## ZrMoN2 (P-6m2): steering its volume per atom with the biaxial strain in the (0001) plane

The task is to find the biaxial strain in the (0001) plane at which ZrMoN2 (P-6m2) has a volume per atom of 10.893 Å³, within 0.020 Å³. Calculations with LDA, run in VASP, provide the answer. The available runs cover 0, +1, +2 and +3 % and nothing in between.

Starting from 0 %, the calculation gives 10.739 Å³. So far the result is too low, and stretching a crystal usually gives it more volume. That points the search toward +1 %, where the value becomes 10.902 Å³. This lies close enough to the target to end the search. Between the runs, interpolation puts the exact value of 10.893 Å³ at about +0.94 %.